The question here is at which strain along [1-100] under uniaxial stress the volume per atom of MgZn8CdO10 (P3m1) reaches 12.869 Å³, within 0.006 Å³. We answer it with MACE-MPA-0 calculations in MACE 0.3.16. Only the settings -1, 0, +1 and +2 % were available for the runs.

A first calculation at 0 % gives a value of 12.791 Å³. With the value too low, the choice of the next setting follows from the fact that stretching a crystal usually gives it more volume. Accordingly, +1 % is tried next, and it yields 12.829 Å³.

From a straight line through the latest two values, the target falls at roughly +2.1 %. Running the nearest setting, +2 %, gives 12.866 Å³. This is within the tolerance of the target, so the search ends here.